Which of 13 crystals that contain niobium has a Young's modulus of 233 GPa, within 10 GPa? The Young's modulus is calculated with PET-OMat-S in UPET, one candidate at a time. Previous calculations provide the formation energy for each candidate, shown in the table.

\begin{tabular}{lrr}
\hline
candidate & structure & formation energy (eV/atom) \\
\hline
NbW3Si7Ge & Cm & -0.3197 \\
NbAg4 & I4/m & 0.2849 \\
Hf2NbVN4 & Cm & -1.4312 \\
Ta3Nb2Ru5 & P2/m & -0.3087 \\
Nb3Al5 & P4/mmm & -0.3028 \\
NbCo4W & F-43m & -0.0560 \\
NbV3C4 & Cmmm & -0.4389 \\
TiNb2N3 & P2/m & -1.1955 \\
ZrNb2PdSi4 & Pm & -0.5115 \\
HfNbC2 & C2/c & -0.7874 \\
TaNbVC3 & P3m1 & -0.5214 \\
Nb3AlCu2 & P4/mmm & -0.0509 \\
Ta2NbCrP4 & Pmn2\_1 & -0.7605 \\
\hline
\end{tabular}

Guide for the choice: in earlier results for crystals that contain niobium, the Young's modulus was mostly lower where the formation energy was higher. First run: NbAg4, giving 75 GPa. The result is below the target. We move to a lower formation energy and take Nb3Al5 (-0.3028 eV/atom), which gives 156 GPa. From the last two results, a linear estimate puts the target near a formation energy of -0.8615 eV/atom. The next candidate is therefore HfNbC2, with -0.7874 eV/atom. It gives 430 GPa. The linear estimate is a formation energy of about -0.4390 eV/atom. Of the remaining candidates, NbV3C4 comes closest with -0.4389 eV/atom, and it gives 457 GPa. With NbV3C4 the result moved the wrong way, which shows that the formation energy does not account for everything. Since that is too high, Ta3Nb2Ru5, with a higher formation energy of -0.3087 eV/atom, is next. Result: 232 GPa. This crystal matches the target value 233 GPa, so the search stops after five runs.